We determine the biaxial strain in the (10-10) plane at which Ge (P6_3/mmc) attains a volume per atom of 23.11 Å³ to within 0.04 Å³, using optB86b-vdW in VASP. Runs can be carried out only at -2.4, -1.6, -0.8 and 0 %, with no intermediate settings.

The search begins at 0 %, with a result of 23.91 Å³. -0.8 % is chosen next because the value is too high and stretching a crystal usually gives it more volume. This run gives 23.61 Å³.

Linear estimation from the two latest runs gives about -2.13 %. The nearest available setting is -2.4 %, which returns 23.11 Å³. No further adjustment is required, as this result meets the tolerance.